# Choosing the biaxial strain in its plane that gives W3Se2S4 (single layer) a wanted mean nearest-neighbour distance

Using PBEsol in GPAW 26.7.0, we look for the biaxial strain in its plane that brings the mean nearest-neighbour distance of W3Se2S4 (single layer) to 2.4343 Å, within 0.0010 Å. Now, runs can be done at 0, +1.5, +3 and +4.5 %, but not at any other setting.

Our opening run at +3 % yields 2.4443 Å. What we have so far is too high. Physics helps here: stretching a crystal usually moves its atoms apart. Following that, the next setting is +1.5 %, and it gives 2.4343 Å. That result is within the tolerance, and the search ends.